Which of these 14 crystals of space group Pmm2 comes to a formation energy of −1.555 eV/atom, within 0.100 eV/atom? Each is calculated in turn with PBEsol using Quantum ESPRESSO.

Earlier calculations give the mean nearest-neighbour distance of each candidate:

| candidate | mean nearest-neighbour distance (Å) |
|---|---|
| CoPdGe2 | 2.44 |
| Zr2HfGeO8 | 2.00 |
| Hf3Zn | 2.97 |
| Zn4TeSeS2 | 2.40 |
| AlGaPN | 2.06 |
| ZrHfNb2N4 | 2.21 |
| Al3Ga3Sb4As2 | 2.57 |
| AlNiCuRh | 2.53 |
| Ca2Zn2SO3 | 2.20 |
| NbMoN2 | 2.19 |
| IrRu3 | 2.64 |
| LiHf2AlO6 | 1.97 |
| Fe2CoPt2Ir3 | 2.61 |
| BaHf2SnO6 | 2.16 |

The choice of candidate follows a pattern seen earlier for crystals of space group Pmm2. Where the mean nearest-neighbour distance is larger, the formation energy is mostly higher as well.

1. For Hf3Zn, calculated first, the result is 0.019 eV/atom.
2. This is too high, so a crystal with a smaller mean nearest-neighbour distance is next: Fe2CoPt2Ir3, with 2.61 Å. It gives −0.043 eV/atom.
3. The last value is too high. A smaller mean nearest-neighbour distance points to ZrHfNb2N4, at 2.21 Å, which gives −1.612 eV/atom.

This crystal is therefore the one sought, and the search ends after three runs.